Crystals that contain zirconium: screening by mean nearest-neighbour distance

Search among 13 crystals that contain zirconium for a mean nearest-neighbour distance of 2.93 Å, tolerance 0.04 Å. Each candidate run separately with BLYP in SIESTA. Mean atomic mass for all candidates, known beforehand:

```
candidate,structure,mean atomic mass (u)
ZrHfN2,P4/mmm,74.4
ZrHfO4,P2_1/c,55.6
ZrGeO4,P-4m2,38.0
Ba2ZrTiO6,P4/mmm,51.0
BaCaZr2O6,P4/mmm,45.6
ZrTiO4,I4_1/amd,33.8
ZrSiO4,Cmmm,30.6
Sr2ZrNbO6,P4/mmm,45.5
MgZrN2,P3m1,35.9
ZrIr,CsCl type,141.7
ZrO2,P4_2/nmc,41.1
MgZrInIr,F-43m,105.6
NaLaZr2O6,I-42m,44.0
```

For crystals that contain zirconium, a higher mean atomic mass mostly goes with a larger mean nearest-neighbour distance. That is from earlier results. We use it to pick the next candidate.

Run 1 is Sr2ZrNbO6. Its mean nearest-neighbour distance comes out at 2.24 Å.

This is below the target, so a crystal with a higher mean atomic mass is next: MgZrInIr, with 105.6 u. It gives 2.92 Å.

That matches the target of 2.93 Å. This is the crystal we looked for.